Here we search 12 crystals that contain magnesium for one whose volume per atom comes to 11.87 Å³ within 0.50 Å³. Calculations with PBE in the unnamed plane-wave code are run for one candidate at a time.

The mean atomic mass is already known for every candidate and is listed in the table below.

<table>
<tr><th>candidate</th><th>structure</th><th>mean atomic mass (u)</th></tr>
<tr><td>Mg3B2</td><td>I4/mmm</td><td>19</td></tr>
<tr><td>Mg2SO</td><td>P-4m2</td><td>24</td></tr>
<tr><td>MgZn2S3</td><td>P31m</td><td>42</td></tr>
<tr><td>MgTl2S2</td><td>P-3m1</td><td>99</td></tr>
<tr><td>SrLaMg6</td><td>Amm2</td><td>47</td></tr>
<tr><td>MgH2</td><td>Pm</td><td>9</td></tr>
<tr><td>Mg3BeTe4</td><td>P-43m</td><td>74</td></tr>
<tr><td>Mg3ZrN2</td><td>P4/mmm</td><td>32</td></tr>
<tr><td>Mg3Sn2N2</td><td>Cmmm</td><td>48</td></tr>
<tr><td>Mg3Se</td><td>Cu3Au type</td><td>38</td></tr>
<tr><td>Mg2Ge2N</td><td>P-3m1</td><td>42</td></tr>
<tr><td>Mg3Re</td><td>P6_3/mmc</td><td>65</td></tr>
</table>

For crystals that contain magnesium, earlier results show that the mean atomic mass and the volume per atom mostly rise together, so that a higher mean atomic mass goes with a larger volume per atom. We used this trend to pick the next candidate.

We start with SrLaMg6. Its volume per atom is 29.13 Å³. We need to bring the value down, so the next crystal should have a lower mean atomic mass. We pick MgH2 (9 u) and get 12.17 Å³. That matches the target of 11.87 Å³, and so this crystal is the one sought. The search took two runs in total.